The question addressed here is what biaxial strain in the (001) plane gives SrC2S2N2 (C2/c) a volume per atom of 19.2 Å³, to within 0.1 Å³. Each step is a calculation with r2SCAN, carried out in VASP 6.6.1. The available settings are limited to -3, -2, -1 and 0 %.

Starting at -2 %, the value obtained is 18.7 Å³. The current value is too low, and stretching a crystal usually gives it more volume. The search therefore continued with -1 %, which produced 18.9 Å³.

The last two runs, joined by a straight line, point to about +0.5 %. Taking the nearest available setting, 0 %, gives 19.2 Å³. That lies close enough to 19.2 Å³, and the search stops after three runs.